Among 12 crystals of space group P-3m1, the aim is one with a minimum direct gap of 5.26 eV, give or take 0.20 eV. The minimum direct gap is calculated with GLLB-SC in GPAW 26.7.0 for one candidate after another. The atoms sit where a prior relaxation with r2SCAN+D3(BJ) placed them. The table below lists the mean atomic mass of each candidate, known beforehand.

\begin{tabular}{lr}
\hline
candidate & mean atomic mass (u) \\
\hline
Sn2Se3S & 84.40 \\
CdH2O2 & 29.28 \\
ZnH2O2 & 19.88 \\
SiSn3Se4S4 & 69.03 \\
Ga2SeS & 62.62 \\
TiSn3Se4S4 & 70.68 \\
GeSn3Se4S4 & 72.74 \\
ZnCd2Cl6 & 55.88 \\
In4SeS3 & 79.30 \\
ZrHf4Se10 & 106.33 \\
Hf2Se3S & 104.33 \\
HfSn4Se10 & 96.20 \\
\hline
\end{tabular}

Among crystals of space group P-3m1, a higher mean atomic mass has mostly gone together with a smaller minimum direct gap in earlier results, and that pattern guides the search.

The first candidate is HfSn4Se10, and its minimum direct gap comes out as 1.56 eV. Since the value is below the target, CdH2O2 follows, its mean atomic mass of 29.28 u being lower. It returns 4.20 eV. Below the target, then. Next in line is ZnH2O2, chosen for its lower mean atomic mass of 19.88 u, and it gives 5.28 eV. That matches the target of 5.26 eV, so this crystal is the one sought.